Which pressure brings the minimum direct gap of GaAlP2 (P3m1) to 2.324 eV, within 0.006 eV? Calculations with G0W0@PBE, done in ABINIT 10.8.3, settle this. The structures used here come from a relaxation with PBE. That step came first. The available settings are 0, 0.5, 1, 1.5 and 2 GPa. No other setting can be run.

At 0 GPa, the first run gives 2.280 eV. The value from the first run is too low. That run used an extreme setting, so only one direction is left. We take 1 GPa next. The result is 2.341 eV. A linear estimate from the last two runs gives about 0.72 GPa. The run is made at 0.5 GPa, the nearest setting. Result: 2.312 eV. The search ends without a match. The target 2.324 eV lies between the results for 0.5 GPa and 1 GPa. These are neighbouring settings. Both results miss the tolerance. Setting 0.5 GPa comes closest, at 2.312 eV. Linear interpolation gives about 0.71 GPa.